This section searches 12 crystals that contain niobium for one with a density of 8.0 g/cm³ to within 0.2 g/cm³, calculating the density of each candidate in turn with PBE in VASP. For all candidates the mean atomic mass is available in advance, as listed below.

```
candidate            mean atomic mass (u)
Ba3HfNb2O9 (P4/mmm)                    61
Sr2NbSnO6 (C2/m)                       48
NbGeSnC (Pmm2)                         74
NbV2B3 (P-3m1)                         38
TaNbMo2P4 (Pmm2)                       74
HfNbMoC (P-6m2)                        95
HfNbAlC (P6_3mc)                       78
Ca4Nb2O9 (P-3m1)                       33
HfNb (R-3m)                           136
NbW2Si6 (Fmmm)                         70
TiNbAl2 (P4/mmm)                       49
NbAs (WC type)                         84
```

Earlier results for crystals that contain niobium show that those with a higher mean atomic mass mostly have a higher density. This guides the choice of candidates. First, Ba3HfNb2O9 is calculated, giving 7.1 g/cm³. The result is too low. NbGeSnC, with a higher mean atomic mass of 74 u, follows and gives 5.9 g/cm³. For NbGeSnC the value departs from the target despite its mean atomic mass. Factors other than mean atomic mass play a role, and the search goes on. Since the result falls short of the target, the search turns to HfNbMoC, whose mean atomic mass is higher, at 95 u. Its result is 10.1 g/cm³. By a linear estimate, the target corresponds to a mean atomic mass of roughly 84 u. Of those left, NbAs, at 84 u, is the closest and yields 7.9 g/cm³. This meets the target within the tolerance, and the search among the crystals ends here.